### Crystals that contain tellurium: locating a crystal with a prescribed effective electron mass

We searched 10 crystals that contain tellurium for a crystal whose effective electron mass equals 0.206 mₑ to within 0.030 mₑ, calculating one candidate at a time with PBE+D3(BJ) in the unnamed code. The table below gives the band gap for each candidate, as obtained in previous calculations.

| candidate | structure | band gap (eV) |
|---|---|---|
| Ga8Te2Se3S3 | P3m1 | 0.550 |
| CdMoTeO6 | P-42_1m | 3.088 |
| La4Te3S3 | R3m | 0.885 |
| Ga3In3Te4Se2 | Cm | 0.402 |
| Al2GaIn9Te3Se9 | P31m | 0.522 |
| BiSb3Te3S3 | R3m | 0.316 |
| Mo3TeSeS4 | Cm | 0.697 |
| ScBiSb2Te6 | Pm | 0.457 |
| WMoTe2S2 | P3m1 | 0.411 |
| In4Te2SeS | Pm | 0.318 |

For crystals that contain tellurium, previous results indicated that a larger band gap was mostly accompanied by a larger effective electron mass. This trend was used to choose the next candidate. For La4Te3S3, the first crystal calculated, the result was 0.754 mₑ. As the last result was too high, the search moved to a smaller band gap and took BiSb3Te3S3 (0.316 eV), giving 0.186 mₑ. This crystal met the requirement, and the search ended after two runs.